This search finds the shear strain between [0001] and [1-100] that gives WMoN2 (P-3m1) a mean nearest-neighbour distance of 2.170 Å, within 0.003 Å. Each run is a PBE calculation in VASP. The accessible settings are limited to 0, +1.5, +3 and +4.5 %.

Run one, at 0 %: 2.185 Å. An extreme setting was tried first and returned a value above the target. The search continues on the one side left, with +1.5 %, which gives 2.175 Å. Still short of the target after a step in the right direction. Going on to +3 % gives 2.162 Å. The settings +1.5 % and +3 % are neighbours, and the target of 2.170 Å falls between their results. Neither is within tolerance. The best available is +1.5 %, with 2.175 Å. Interpolation between the two suggests about +2.1 %.